Locating a required formation energy among crystals that contain germanium

Among 11 crystals that contain germanium, one is sought whose formation energy lies within 0.10 eV/atom of -2.81 eV/atom. Each candidate is calculated in turn with optB86b-vdW in VASP.

The candidates and their volume per atom, as obtained in earlier calculations, are set out below.

\begin{tabular}{lrr}
\hline
candidate & structure & volume per atom (Å³) \\
\hline
Cr6GeSn & P-6m2 & 13.085 \\
WGe2 & I4/mmm & 15.197 \\
ReGe2 & C2/m & 16.385 \\
Ba2HfGeO6 & P4/mmm & 13.415 \\
ReGe2 & I4/mmm & 15.300 \\
Zr2SiGeO8 & Cmm2 & 10.789 \\
GeSn2C & P3m1 & 21.678 \\
Ge2SnPb5C4 & P3m1 & 22.248 \\
Zn2Ge3 & C2/m & 18.160 \\
Ge7Sn3C2 & Cm & 22.038 \\
TiGeO3 & cubic perovskite & 11.553 \\
\hline
\end{tabular}

For crystals that contain germanium, previous results show that the formation energy is mostly higher where the volume per atom is larger. The next candidate is chosen with this in mind.

The first candidate is Ge7Sn3C2, and its formation energy comes out at 0.45 eV/atom. This is too high, so a crystal with a smaller volume per atom is taken next: Cr6GeSn, with 13.085 Å³. It gives 0.19 eV/atom. The result exceeds the target. The next candidate therefore has a smaller volume per atom: Zr2SiGeO8 (10.789 Å³), which gives -2.87 eV/atom. The crystal sought has thus been found, and the search is complete.